Which of 13 crystals that contain aluminium has a shear modulus of 99.34 GPa, to within 5.00 GPa, is determined by calculating one candidate after another with r2SCAN+D3(BJ) in the unnamed plane-wave code. The volume per atom of each candidate, known from earlier calculations, is listed in the following table.

<table>
<tr><th>candidate</th><th>structure</th><th>volume per atom (Å³)</th></tr>
<tr><td>AlInSbAs</td><td>P3m1</td><td>28.46</td></tr>
<tr><td>AlGa2N3</td><td>Cmc2_1</td><td>10.95</td></tr>
<tr><td>Al4TeSeS2</td><td>P3m1</td><td>24.73</td></tr>
<tr><td>Al2TeSe</td><td>R3m</td><td>27.99</td></tr>
<tr><td>Sc2AlN3</td><td>Immm</td><td>10.30</td></tr>
<tr><td>Al2AsP</td><td>R3m</td><td>21.41</td></tr>
<tr><td>AlGaInN3</td><td>Cc</td><td>12.12</td></tr>
<tr><td>Al3Ga2InAs6</td><td>P31m</td><td>23.34</td></tr>
<tr><td>ScAlGa4N6</td><td>Cm</td><td>11.58</td></tr>
<tr><td>Sc4AlGaN6</td><td>C2/m</td><td>10.48</td></tr>
<tr><td>YSc2AlN4</td><td>I4/mmm</td><td>11.48</td></tr>
<tr><td>Al3Ga2InP6</td><td>P31m</td><td>20.95</td></tr>
<tr><td>Al3In3SbAs3P2</td><td>P31m</td><td>25.28</td></tr>
</table>

Among crystals that contain aluminium, earlier results indicate that the shear modulus is mostly lower where the volume per atom is larger. This trend was used in selecting candidates.

The first candidate is Al3Ga2InP6, for which a shear modulus of 49.09 GPa is obtained. As the value falls short of the target, a candidate with a smaller volume per atom is chosen, namely AlGaInN3 (12.12 Å³), which yields 96.80 GPa. This is within the tolerance of the target, 99.34 GPa, and this crystal is therefore identified as the one sought. The search ended after two runs.